At which pressure does the mean nearest-neighbour distance of ZrHfPb2O6 (P4/mmm) reach 2.194 Å, within 0.002 Å? Calculations with PET-OMAD-S in UPET answer this. Runs can be performed at 0, 3, 6 and 9 GPa and at no other setting.

A first run at 3 GPa yields 2.216 Å.

So far the value is too high, and pressure usually brings the atoms closer together. This points to 6 GPa, which gives 2.204 Å.

The last two runs, joined by a straight line, reach the target at about 8.5 GPa. The run at 9 GPa, the nearest setting, yields 2.193 Å.

The result is within the tolerance, so the search stops here, after three runs.